# Identification of a crystal of prescribed volume per atom among crystals of space group Cm

For 13 crystals of space group Cm, the volume per atom is computed one by one with MACE-MPA-0 using MACE, until a value of 28.5 Å³ within 0.7 Å³ is found. Known values of the mean atomic mass are given for all candidates in the following table.

```json
[
  {"candidate": "MgTiO3", "mean atomic mass (u)": 24.03},
  {"candidate": "ScGaIn2O6", "mean atomic mass (u)": 44.03},
  {"candidate": "Na2TaNbO6", "mean atomic mass (u)": 41.58},
  {"candidate": "Al4Si2GeSnO14", "mean atomic mass (u)": 26.34},
  {"candidate": "Ga2In4AsP5", "mean atomic mass (u)": 69.04},
  {"candidate": "ZnSnO3", "mean atomic mass (u)": 46.42},
  {"candidate": "AlGaIn3P5", "mean atomic mass (u)": 59.60},
  {"candidate": "MgInAgSe3", "mean atomic mass (u)": 80.65},
  {"candidate": "Ga7SbAs7P", "mean atomic mass (u)": 72.83},
  {"candidate": "Zn2Al3GaO8", "mean atomic mass (u)": 29.24},
  {"candidate": "ScGaBN3", "mean atomic mass (u)": 27.92},
  {"candidate": "Mg3PbTe2Se2", "mean atomic mass (u)": 86.66},
  {"candidate": "Al2Ga4Sb3P3", "mean atomic mass (u)": 65.92}
]
```

Earlier results for crystals of space group Cm show that a higher mean atomic mass mostly goes with a larger volume per atom. This is used to guide the choice of candidates. The search is begun with Al4Si2GeSnO14, for which 11.2 Å³ is obtained. Since the result is too low, a higher mean atomic mass is required. The candidate Ga2In4AsP5 (69.04 u) gives 25.2 Å³. A straight line through the last two results puts the target at a mean atomic mass of about 79.11 u. Of the candidates left, MgInAgSe3 comes nearest, at 80.65 u. It gives 28.4 Å³. The crystal looked for is thus identified, its result matching the target of 28.5 Å³.